Among 10 crystals that contain carbon, we look for one whose elastic constant C44 equals 82.34 GPa, within 6.00 GPa, calculating one candidate after another with PBEsol in the unnamed code.

Earlier calculations provide the following values of the formation energy for the candidates.

| candidate | formation energy (eV/atom) |
|---|---|
| WSiC2 (R3m) | 0.2975 |
| NbSiC2 (R3m) | 0.1268 |
| VSiC2 (R3m) | 0.0840 |
| Zr3CN2 (P-3m1) | -1.6267 |
| Ti4C3N (Pm-3m) | -1.2093 |
| TiIn3C3 (P6_3/mmc) | 0.7611 |
| Si4GeC5 (P3m1) | -0.1344 |
| TiMo3CN3 (P3m1) | -0.7786 |
| NbSi3C4 (P3m1) | -0.0487 |
| ScGa3C3 (P6_3/mmc) | 0.0478 |

The search draws on earlier results for crystals that contain carbon, which show that a higher formation energy mostly comes with a lower elastic constant C44. The first candidate is Ti4C3N, with an elastic constant C44 of 193.68 GPa. Too high, so we turn to Si4GeC5, whose formation energy of -0.1344 eV/atom is higher. It gives 150.77 GPa. This is too high, so the next candidate has a higher formation energy: WSiC2, at 0.2975 eV/atom. It gives 80.18 GPa. This crystal matches the target of 82.34 GPa, so no further candidate is needed.